We want the biaxial strain in the (0001) plane at which MgGeN2 (P3m1) has a density of 4.270 g/cm³, give or take 0.005 g/cm³. I used PET-MAD-S 1.6 in UPET 0.3.1 to find it. The runs are limited to -0.5, 0, +0.5 and +1 %.

The first run, at 0 %, gives 4.339 g/cm³. Right now the value is too high. Since stretching a crystal usually lowers its density, I moved to +1 %. The value there is 4.268 g/cm³. This is close enough to 4.270 g/cm³. The search ends after two runs.